### Finding the biaxial strain in the (001) plane that gives ZrSi2GeO8 (I-4) a chosen mean nearest-neighbour distance

The question is which biaxial strain in the (001) plane brings the mean nearest-neighbour distance of ZrSi2GeO8 (I-4) to 1.728 Å, within 0.001 Å. Calculations with PBEsol in VASP answer it. Runs are possible only at -0.75, 0, +0.75 and +1.5 %.

The first run, at +1.5 %, gives 1.734 Å.

So far the result is too high. Since stretching a crystal usually moves its atoms apart, the next setting is 0 %. It gave 1.722 Å.

Fitting a straight line to the last two points puts the target at about +0.75 %. The run at +0.75 %, the nearest option, gives 1.728 Å.

The value falls inside the tolerance. The search took three runs in all.

Run log, in order of execution:

| strain (%) | mean nearest-neighbour distance (Å) |
|---|---|
| 1.5 | 1.734 |
| 0 | 1.722 |
| 0.75 | 1.728 |